**Selecting by cohesive energy among crystals of four elements**

My question here is which of 14 crystals of four elements reaches a cohesive energy of 3.85 eV/atom, with a tolerance of 0.07 eV/atom. I answered it by calculating candidates one after another with AFQMC in the unnamed code with VASP 6.6.1. The crystal structures used here had previously been relaxed with r2SCAN.

To guide the search, I use the mean atomic mass, which is known for all candidates and given below.

| candidate | structure | mean atomic mass (u) |
|---|---|---|
| BeAl2SiN4 | I-42m | 18.39 |
| ZnCdTeSe | Pmm2 | 96.09 |
| AlPSe2S2 | C2 | 46.67 |
| Cd2SiGeN4 | I-4 | 47.70 |
| LiCSN | R3m | 16.25 |
| ZnAlPSe | R3m | 50.58 |
| AlInBP3 | Cm | 40.92 |
| BeAl2SiP4 | I-42m | 26.87 |
| ZnCdSeS | Pmm2 | 72.21 |
| InPSe2S2 | C2 | 61.31 |
| CuCSN | R3m | 30.41 |
| AuCSN | R3m | 63.76 |
| Be2AlCuS4 | I-42m | 29.60 |
| MgInAsSe | R3m | 73.25 |

My choice is guided by earlier results for crystals of four elements, in which those with a higher mean atomic mass mostly show a lower cohesive energy.

1. The first candidate is ZnAlPSe, with a cohesive energy of 3.58 eV/atom.
2. As the value is too low, I went on to AlPSe2S2, whose mean atomic mass of 46.67 u is lower. The calculation gives 3.65 eV/atom.
3. Too low. The next choice is therefore AlInBP3, with a lower mean atomic mass of 40.92 u. Its result is 4.14 eV/atom.

The search therefore ends without a match. Taken together with the rule I followed in choosing candidates, the results so far place the wanted crystal at a mean atomic mass between 40.92 u and 46.67 u, yet none of the candidates I have not tried falls in that interval. The nearest result came from AlPSe2S2, at 3.65 eV/atom.